PBEsol calculations in Quantum ESPRESSO 7.5 are used to find the biaxial strain in the (001) plane that gives Li4NF (I4_1/a) a strain normal to the plane of 0.526 %. A result within 0.100 % counts as a match. Only -2.4, -1.2, +1.2 and +2.4 % can be used as settings.

The first calculation is done at +2.4 %. It gives -0.979 %.

A value that is too low calls for a change of setting. It is known that a crystal that is stretched in a plane usually gets thinner across it. This points to +1.2 %. With +1.2 %, the value is -0.483 %.

The last two points, joined by a straight line, meet the target at about -1.2 %. The closest setting on offer is -1.2 %. There the value is 0.477 %.

The search ends here, after three runs. The result is within the tolerance.